**A target density among crystals that contain nickel**

The aim is to find which of 11 crystals that contain nickel has a density of 8.36 g/cm³ to within 0.20 g/cm³. Candidates are taken one at a time and calculated with AM05 in VASP.

Below are the candidates together with their known mean atomic mass.

```
candidate           mean atomic mass (u)
NiRuSi4 (R-3m)                      45.4
TiAlNiCu (F-43m)                    49.3
V6FeNi (Pm-3)                       52.5
TiNi3 (Cu3Au type)                  56.0
NiRuSi4 (P4/mmm)                    45.4
TiAl2CoNi2 (Amm2)                   46.4
Ni2Ir2SiGe3 (Pm)                    93.5
NiC (rock salt)                     35.4
NiPdGe (P-62m)                      79.2
NiAuSn (I4/mmm)                    124.8
Ni3CuBi2 (P-6m2)                   109.6
```

Among crystals that contain nickel, a higher mean atomic mass mostly goes with a higher density, according to earlier results. This guided which candidate to try next. The first candidate is NiRuSi4 (R-3m), and its density comes out as 5.45 g/cm³. The result is below the target. We therefore pick NiPdGe, whose mean atomic mass is higher at 79.2 u, and obtain 9.98 g/cm³. To bring the value down, we take V6FeNi, which has a lower mean atomic mass (52.5 u). This gives 7.18 g/cm³. The next candidate is chosen with a straight line through the last two results, which meets the target at a mean atomic mass of about 63.8 u. This is closest to TiNi3 (56.0 u), which gives 8.29 g/cm³. Since this crystal meets the target, we stop here.